## MgSe (rock salt): shear modulus against share of Mg replaced by Ca

Which share of Mg replaced by Ca brings the shear modulus of MgSe (rock salt) to 45.16 GPa? We accept results within 0.90 GPa. Each run is done with VASP at the r2SCAN level. Runs are only possible at 0, 25, 50, 75 and 100 %.

We start at 75 %. The result is 37.22 GPa. The value is below the target. To find the direction, a second run is made at 50 %. The result is 39.26 GPa. We moved in the right direction but fell short. So we go on to 0 %. The result is 47.03 GPa. The results at 0 % and 50 % bracket the target. We try 25 %, which lies in between. The result is 42.38 GPa. No setting reaches the target of 45.16 GPa. The results for 0 % and 25 % lie on either side of it. Neither is within the tolerance. The closest is 0 %, with 47.03 GPa. A straight line between the two results reaches the target at about 10 %.